We look for a crystal with an elastic constant C12 of 169 GPa, give or take 5 GPa, among 13 crystals that contain ruthenium. The calculations use SevenNet-l3i5 in SevenNet 0.13.0 and are done for one candidate at a time. From earlier calculations we already know the formation energy of every candidate. These values are collected in the following table.

| candidate | structure | formation energy (eV/atom) |
|---|---|---|
| Pd3Ru | Cu3Au type | 0.218 |
| SrRuS3 | cubic perovskite | -0.553 |
| KGdRu2O6 | P4/mmm | -1.606 |
| CoNiRu2Si8 | R3m | -0.413 |
| Al5Cu3Ru2 | P4/mmm | -0.468 |
| NaLaRu2O6 | P4/mmm | -1.646 |
| Al2CoRu | P4/mmm | -0.662 |
| Ta2AlRu3 | P4/mmm | -0.548 |
| Cr6PdRuN2 | P4/mmm | -0.282 |
| Ta4Ru2C3N3 | P-62m | -0.408 |
| LaRu3Pb2 | P6/mmm | 0.192 |
| TaCo2Ru | P4/mmm | -0.234 |
| Cd2Ru2O7 | Fd-3m | -0.971 |

We can be guided by a trend seen before in crystals that contain ruthenium: those with a higher formation energy mostly have a higher elastic constant C12.

The first candidate is KGdRu2O6, and its elastic constant C12 comes out as 103 GPa. Too low. We therefore choose Cd2Ru2O7, whose formation energy is higher (-0.971 eV/atom), and find 137 GPa. From a straight line through the last two results we estimate a formation energy of -0.373 eV/atom. The nearest candidate left is Ta4Ru2C3N3, with -0.408 eV/atom, giving 98 GPa. Contrary to the rule of thumb, Ta4Ru2C3N3 takes us further from the target. Other factors besides the formation energy must play a role, and we carry on. We are below the target, so we move to Pd3Ru, with a higher formation energy of 0.218 eV/atom. Its result is 169 GPa. That matches the target of 169 GPa, and the search is complete.